Which of 12 crystals of space group Cm has a Debye temperature of 115.5 K, within 10.0 K? The Debye temperature is calculated with MACE-MPA-0 in MACE 0.3.16, one candidate at a time.

From earlier calculations, the mean nearest-neighbour distance is known for every candidate:

| candidate | mean nearest-neighbour distance (Å) |
|---|---|
| VW2SiGe5 | 2.63 |
| Al2BSb2As | 2.31 |
| ZnHgSe2 | 2.55 |
| ZrSnPb2Se6 | 2.64 |
| GeSn2Pb3 | 2.78 |
| Zn4B3SbO10 | 1.59 |
| Cu2GeSe3 | 2.39 |
| Hg3SeS2 | 2.62 |
| Si10GePb | 2.39 |
| Al4B2O | 1.85 |
| Si7Ge5 | 2.39 |
| Al5CoPt | 2.54 |

The choice is guided by earlier results for crystals of space group Cm: those with a larger mean nearest-neighbour distance mostly have a lower Debye temperature.

1. For the first candidate, Al2BSb2As, the result is 289.0 K.
2. Too high. Next comes ZrSnPb2Se6, whose mean nearest-neighbour distance is larger at 2.64 Å, and it gives 111.1 K.

The search is complete, since this crystal's result is within the tolerance.